The aim is to find, among 11 crystals of three elements, one with a mean nearest-neighbour distance of 2.66 Å within 0.04 Å. Candidates are calculated one at a time with PET-MAD-S 1.6 in UPET 0.3.1.

For all candidates the mean atomic mass is known in advance, as listed here.

```json
[
  {"candidate": "Ga2PN", "structure": "Cm", "mean atomic mass (u)": 46},
  {"candidate": "TlAuP2", "structure": "R3m", "mean atomic mass (u)": 116},
  {"candidate": "Al2Ga3Sb5", "structure": "R3m", "mean atomic mass (u)": 87},
  {"candidate": "ZrMo3N4", "structure": "P2/m", "mean atomic mass (u)": 54},
  {"candidate": "NbV3Rh12", "structure": "Im-3m", "mean atomic mass (u)": 93},
  {"candidate": "ZnSiN2", "structure": "Ima2", "mean atomic mass (u)": 30},
  {"candidate": "AlAgSe2", "structure": "I-42d", "mean atomic mass (u)": 73},
  {"candidate": "Si4GeSn5", "structure": "Imm2", "mean atomic mass (u)": 78},
  {"candidate": "Ga2SbP", "structure": "P3m1", "mean atomic mass (u)": 73},
  {"candidate": "Ta2Nb3P5", "structure": "P-6m2", "mean atomic mass (u)": 80},
  {"candidate": "NaHO", "structure": "P2_1/m", "mean atomic mass (u)": 13}
]
```

Among crystals of three elements, a higher mean atomic mass has in earlier results mostly gone with a larger mean nearest-neighbour distance. The search makes use of this.

Starting with Si4GeSn5, the result is 2.55 Å.

Since the result is too low, Al2Ga3Sb5 is chosen next for its higher mean atomic mass of 87 u. The result is 2.66 Å.

This lies within the tolerance of the target, and the crystal is the one looked for. The search ends after two runs.